### Finding the pressure at which Li2Se (antifluorite) has the band gap we want

Which pressure brings the band gap of Li2Se (antifluorite) to 2.85 eV? We accept anything within 0.01 eV. To find out, we run PBEsol in SIESTA. Nothing between the listed points is computed. The available settings are 0, 2, 4, 6 and 8 GPa.

At 0 GPa, the first run gives 3.09 eV.

With the extreme setting yielding an excessive value in the first run, the remaining candidates all lie on a single side. The subsequent calculation at 2 GPa returns 3.01 eV.

From a straight line through the last two runs, the target sits at roughly 6.0 GPa. Running at 6 GPa, the closest option, gives 2.90 eV.

Use the last two points for a linear estimate. That gives about 7.8 GPa. The available setting nearest to it is 8 GPa, with 2.85 eV.

That result falls inside the tolerance. The search ends here, with four runs in total.